## Elastic constant C11 of CdTe (wurtzite) as a function of pressure

This memo describes a search for the pressure at which CdTe (wurtzite) has an elastic constant C11 of 74.3 GPa, with a tolerance of 0.8 GPa. The calculations use PBEsol in VASP. Only the following settings can be evaluated: 0, 1.5, 3 and 4.5 GPa.

An initial run is made at 0 GPa and gives 61.0 GPa.

The first run used the setting at one end of the available range, and its result was too low. Only settings on one side therefore remain, and the next run uses 1.5 GPa. It gives 66.4 GPa.

Drawing a straight line through the two most recent results gives an estimate of about 3.7 GPa. At 3 GPa, the nearest setting available, the value is 71.6 GPa.

The direction was correct but the step too short. Continuing to 4.5 GPa gives 75.8 GPa.

Although the results for 3 GPa and 4.5 GPa enclose the target of 74.3 GPa, neither lies within the tolerance, and no setting between them is available. The closest result is 75.8 GPa, obtained with 4.5 GPa. A linear estimate puts the required setting at about 4.0 GPa.